Tuning the strain normal to the plane of TiTaSi4 (F222) by biaxial strain in the (010) plane

The question addressed here is what biaxial strain in the (010) plane gives TiTaSi4 (F222) a strain normal to the plane of 0.707 %, allowing a deviation of 0.060 %. It is answered by calculations with PBEsol in GPAW 26.7.0. Results can be obtained at -2, -1, +1 and +2 %, but not at intermediate or further settings.

At +1 %, the initial calculation yields -0.289 %. So far the value is too low. It is known that a crystal that is stretched in a plane usually gets thinner across it. The search therefore continues with -1 %, and the result is 0.312 %. Fitting a straight line to the two most recent points suggests about -2.3 %. The closest setting that can be used is -2 %, where the result is 0.667 %. As this lies within the tolerance around the target value, 0.707 %, the search stops here after three runs.